Finding the pressure at which CaCuO2 (P4/mmm) reaches a target lattice parameter c

The goal is a lattice parameter c of 2.93 Å for CaCuO2 (P4/mmm), within 0.01 Å, by adjusting the pressure. The runs below were done with PBE+D3 in Quantum ESPRESSO. Of all the settings one might want, only 0, 5, 10 and 20 GPa can actually be computed.

The first run, at 0 GPa, gives 3.15 Å. The value so far is too high. Since pressure usually shortens the lattice parameters, the next setting to try is 5 GPa, which gives 3.08 Å. Fitting a straight line to the last two runs gives roughly 15.7 GPa. Taking the nearest available setting, 20 GPa, the result is 2.93 Å. That falls within the tolerance around the target, which ends the search.